The question is which of 11 crystals that contain silicon has a band gap of 4.432 eV, within 0.200 eV. The band gap was calculated for one candidate at a time, with PBEsol in SIESTA. These values refer to structures relaxed beforehand with PBE.

The mean atomic mass is already known for all candidates:

```
candidate,structure,mean atomic mass (u)
SiGe,P6_3mc,50
NbSi2,I4/mmm,50
Hf2SiGeO8,P-4m2,49
ZrHfSi2SeS,P4mm,73
Ti2NbSi6,C222,40
Si4Ge3CO16,C2,25
Zr3Si3N8,R3,34
Hf5Ta3Si8,Pmm2,104
Si3N4,P31c,20
RuSi,CsCl type,65
Ti2Si3C5,P3m1,24
```

Earlier results for crystals that contain silicon show that those with a higher mean atomic mass mostly have a smaller band gap, and this is used to guide the choice of candidates.

The first candidate is Si4Ge3CO16, with a calculated band gap of 4.202 eV.

The value is too low. Moving to a lower mean atomic mass, the next candidate was Ti2Si3C5, with 24 u, and it gave 1.017 eV.

This result for Ti2Si3C5 runs against the expected trend, so the mean atomic mass cannot be relied on entirely. Since the result is below the target, I chose a crystal with a lower mean atomic mass, namely Si3N4 (20 u), which gave 4.444 eV.

This is the crystal in question, and the search ends after three runs.